This entry documents a search for the strain along [11-20] under uniaxial stress at which ZnSnBi2O6 (R3) attains a band gap of 2.953 eV (tolerance 0.005 eV), using PBEsol in VASP. Results exist for the settings 0, +0.5, +1 and +1.5 % only. Intermediate settings were not computed.

Starting at +1.5 %, the value obtained is 2.926 eV. A value that is too low at the outermost setting leaves only one direction open. This was the outcome of the first run, and the search continued with +1 %, which gave 2.955 eV. With this result the target of 2.953 eV is met within the tolerance, and the search ends.